### Selecting from crystals that contain carbon by effective hole mass

Calculations with PBEsol in Quantum ESPRESSO 7.5 are used to find which of 13 crystals that contain carbon has an effective hole mass of 0.31 mₑ. Candidates are taken one by one, and a deviation of up to 0.07 mₑ is accepted. For each candidate, the minimum direct gap is already known from previous calculations. The table lists these values.

\begin{tabular}{lr}
\hline
candidate & minimum direct gap (eV) \\
\hline
HfSi2C3 (P6\_3mc) & 0.9 \\
ZnSiCS (R3m) & 1.9 \\
B2SeC (I-42d) & 0.6 \\
CaCdC2O6 (R-3) & 4.3 \\
InSiCN (P3m1) & 1.5 \\
Si2CN4 (P2\_1/m) & 2.4 \\
Be2C (antifluorite) & 4.1 \\
LiSe2C (P2\_1/c) & 0.8 \\
CaAs2C (R-3m) & 0.6 \\
ZnCO3 (R-3c) & 4.6 \\
KLaC2O6 (Cm) & 4.3 \\
Al2CO (R-3m) & 0.6 \\
SiC (zinc blende) & 4.5 \\
\hline
\end{tabular}

In crystals that contain carbon, as earlier results show, the effective hole mass mostly rises with the minimum direct gap: a larger minimum direct gap goes with a larger effective hole mass. This guides the search.

The first candidate is LiSe2C. Its effective hole mass comes out as 0.83 mₑ. Since the value is too high, B2SeC is chosen next for its smaller minimum direct gap, 0.6 eV. It gives 0.34 mₑ. This crystal is the one that was looked for, and the search ends after two runs.